## Choosing the biaxial strain in the (001) plane at which BaCl2 (Pnma) attains a required band gap

For BaCl2 (Pnma), which biaxial strain in the (001) plane gives a band gap of 4.883 eV, within 0.020 eV? We answer this with calculations in VASP, using PBEsol. A run may be requested at -3.6, -2.4, -1.2 and 0 %, but not at any other setting.

We begin at -2.4 %, which gives 4.680 eV.

Too low, then. Since one run alone does not indicate the direction, we make a second at -3.6 % and obtain 4.568 eV.

A linear estimate from the last two runs puts the target at roughly -0.2 %. We therefore run at 0 %, the closest available setting, and obtain 4.882 eV.

The result falls within the tolerance, so no further runs are needed. In all, three runs were made.